The search seeks, among 13 crystals that contain lead, one with a minimum direct gap of 1.54 eV to within 0.10 eV, calculating each candidate in turn with r2SCAN in VASP.

From earlier calculations, the candidates have the following formation energies.

```json
[
  {"candidate": "ZrPb2O6", "structure": "P-3m1", "formation energy (eV/atom)": -1.824},
  {"candidate": "CaHfPb2O6", "structure": "P4mm", "formation energy (eV/atom)": -2.319},
  {"candidate": "Si2SnPbO8", "structure": "Cmmm", "formation energy (eV/atom)": -1.996},
  {"candidate": "BaScNbPbO6", "structure": "R3", "formation energy (eV/atom)": -3.014},
  {"candidate": "HfTiPb2O6", "structure": "I4mm", "formation energy (eV/atom)": -2.709},
  {"candidate": "PbF2", "structure": "P4_12_12", "formation energy (eV/atom)": -2.533},
  {"candidate": "Al2SnPbO6", "structure": "I-42m", "formation energy (eV/atom)": -2.239},
  {"candidate": "ZnPbTe2", "structure": "I4/mcm", "formation energy (eV/atom)": -0.379},
  {"candidate": "Si4PbC5", "structure": "Cm", "formation energy (eV/atom)": 0.076},
  {"candidate": "CaHf2PbO6", "structure": "I-42m", "formation energy (eV/atom)": -3.269},
  {"candidate": "Ba2Sn3PbO9", "structure": "P4/mmm", "formation energy (eV/atom)": -2.193},
  {"candidate": "TiAl2PbO6", "structure": "P4/mmm", "formation energy (eV/atom)": -2.473},
  {"candidate": "SrSn2PbO6", "structure": "P4/mmm", "formation energy (eV/atom)": -2.031}
]
```

Candidates are selected according to a trend among crystals that contain lead: earlier results show that a higher formation energy mostly goes with a smaller minimum direct gap. The first candidate, ZrPb2O6, gives a minimum direct gap of 0.86 eV. Since the value is too low, CaHfPb2O6 follows, with its lower formation energy of −2.319 eV/atom. The result is 2.12 eV. The last two results, joined by a straight line, point to a formation energy near −2.091 eV/atom. Among those left, SrSn2PbO6 at −2.031 eV/atom is closest, and it gives 3.12 eV. With SrSn2PbO6 the result moved away from the target, so formation energy is an imperfect guide. To lower the result, Si2SnPbO8, with a higher formation energy of −1.996 eV/atom, is calculated next: 1.60 eV. The search ends here, as this crystal fulfils the requirement.